Goal: find the biaxial strain in the (0001) plane that brings the strain normal to the plane of Pb5Te2S3 (R-3m) to -1.52 %, give or take 0.20 %. Method: PBE, code: CP2K. The setup allows runs at -1.6, -0.8, +0.8 and +1.6 % and at nothing in between.

We start at -1.6 % and get 1.60 %. Our last value was too high, and since a crystal that is stretched in a plane usually gets thinner across it, we know where to look next. The run at +0.8 % gives -0.78 %. The linear estimate from the two latest results is about +1.55 %. At +1.6 %, the nearest available setting, the result is -1.58 %. This is within the tolerance, and the search is complete after three runs.